Using PET-OMat-S in UPET, we compute the transverse speed of sound of 11 crystals of space group Cmmm one by one until a candidate reaches 3.33 km/s within 0.09 km/s. For every candidate, the mean atomic mass is already known and appears in the table below.

| candidate | mean atomic mass (u) |
|---|---|
| Ti2AlGa | 48 |
| In4SbAs2P | 95 |
| MnSnO4 | 40 |
| AlMo | 61 |
| SiTeO4 | 37 |
| Cu3Rh | 73 |
| CdCo6Hg2Si3 | 79 |
| SrCo2O3 | 42 |
| Nb3VO8 | 38 |
| CrCu5 | 62 |
| AlIn3Pd2 | 97 |

The choice of candidates follows a trend seen in earlier results for crystals of space group Cmmm. In these, a higher mean atomic mass usually comes with a lower transverse speed of sound. In4SbAs2P comes first, with a calculated transverse speed of sound of 1.73 km/s. To bring the value up, we move to Ti2AlGa, which has a lower mean atomic mass (48 u). Its result is 3.54 km/s. This is too high, so we turn to a crystal with a higher mean atomic mass: AlMo, with a mean atomic mass of 61 u, gives 3.33 km/s. This crystal is therefore the one we look for, and the search ends.